Our goal is a Debye temperature of 652 K, within 20 K, among 12 crystals that contain hafnium. We run PBEsol in CP2K on one candidate at a time. For each candidate, the volume per atom is known from previous calculations:

```
candidate          structure  volume per atom (Å³)
HfTiSe2S2                 C2                27.543
Ba2HfSe2S2            I4/mmm                28.489
HfPbO3      cubic perovskite                13.932
ZrHfSe2O2               Pmm2                19.597
HfSiO4                  Cmmm                10.084
HfTiC2                P4/mmm                11.178
KLaHf2O6              P4/mmm                13.487
HfSiS4              I4_1/amd                20.435
SrHfO3      cubic perovskite                13.651
LiHf2                 I4/mmm                20.822
HfTiSe4                   Pc                22.101
Hf2Nb2PC2N            I4/mmm                12.798
```

For crystals that contain hafnium, earlier results suggest that the volume per atom and the Debye temperature move in opposite directions: a larger volume per atom mostly means a lower Debye temperature. The choice of candidate follows this rule. First we calculate HfPbO3 and get 421 K. Since the result is too low, the next candidate should have a smaller volume per atom. We take HfSiO4 (10.084 Å³) and get 653 K. Its value is close enough to 652 K, which makes it the crystal we wanted. The search took two runs.